The aim is a surface energy of 0.123 J/m² for AgCl (wurtzite), within 0.006 J/m². The thickness of a film with (10-10) faces required is searched for with PBEsol in GPAW. No settings other than 3.6, 7.3, 10.9 and 14.5 Å were considered in the runs.

A first run at 14.5 Å gives 0.001 J/m². Since the value at the extreme setting was already too low, the search is limited to the settings on one side. 7.3 Å is tried next and gives 0.071 J/m².

Since the last step fell short, the setting is moved further in the same direction, to 3.6 Å. This yields 0.120 J/m². With this, the tolerance is satisfied. In total, three runs were made.